Among crystals of space group P-31m, one with the right density

Among 9 crystals of space group P-31m, we look for one whose density is 15.8 g/cm³, give or take 0.4 g/cm³, using r2SCAN+SOC in the unnamed plane-wave code to calculate one candidate after another.

We already have the mean atomic mass of each crystal, as listed here.

```
candidate  mean atomic mass (u)
MgZnTe2                   86.22
Nb6CN2                    66.38
SrBi2O6                   66.84
MgZn5Te6                  93.07
Mg5ZnTe6                  79.38
W2C                      126.56
CaZnTe2                   90.16
Ta6CN2                   125.08
Ta2N                     125.30
```

A pattern from earlier results for crystals of space group P-31m helps here: those whose mean atomic mass is higher mostly have a density that is higher.

For MgZnTe2, the first candidate, the result is 5.7 g/cm³. The value is below the target, so the next choice is W2C, with a higher mean atomic mass of 126.56 u, and it gives 16.9 g/cm³. If the last two results are joined by a straight line, the target falls at a mean atomic mass of roughly 122.60 u. Of the remaining crystals, Ta6CN2 (125.08 u) is nearest, and it yields 15.5 g/cm³. That is close enough to the target to end the search, after three runs, with this crystal.